Target: density of Ni3Sn2Bi2 (Cm) equal to 9.844 g/cm³, tolerance 0.009 g/cm³. Variable: strain along [100] under uniaxial stress. Method: PBE. Program: Quantum ESPRESSO. Runs are available only at the following settings: -2, -1, 0, +1 and +2 %.

The initial calculation at 0 % yields 9.889 g/cm³. As stretching a crystal usually lowers its density, a value that is too high indicates on which side to continue. The next run uses +2 % and yields 9.797 g/cm³. From a linear estimate the target lies at about +1.0 %. At +1 %, the nearest available setting, the value is 9.843 g/cm³. The tolerance is met. No further runs are made.

Runs, in chronological order:

| strain (%) | density (g/cm³) |
|---|---|
| 0 | 9.889 |
| 2 | 9.797 |
| 1 | 9.843 |